Which of these 13 crystals of space group P3m1 reaches an elastic constant C11 of 138 GPa within 8 GPa? Running them in turn with CHGNet 0.3.0 in the chgnet package. Known from earlier runs: the volume per atom of each candidate. See the table.

| candidate | volume per atom (Å³) |
|---|---|
| AlInP2 | 23.10 |
| GaInAs2 | 26.64 |
| ZrHfGeO6 | 10.60 |
| Si2Sn | 25.23 |
| InAlN2 | 13.27 |
| MgCo2O3 | 12.27 |
| MgCoO2 | 12.26 |
| GaInSb2 | 33.16 |
| InAlSb2 | 33.16 |
| MgCd3Sn4O8 | 17.05 |
| Si2Ge | 21.46 |
| Ga2BAs3 | 19.91 |
| MgCdCo4O6 | 12.99 |

For crystals of space group P3m1, a larger volume per atom mostly goes with a lower elastic constant C11. That is from earlier results. We use it to pick the next candidate.

Run 1 is GaInSb2. Its elastic constant C11 comes out at 42 GPa.

Too low a result points to a smaller volume per atom, and AlInP2, at 23.10 Å³, is calculated next, yielding 88 GPa.

Linear estimate: volume per atom near 12.17 Å³. Nearest remaining candidate is MgCoO2, at 12.26 Å³. Got 132 GPa.

So this crystal meets the target of 138 GPa. Search finished after three runs.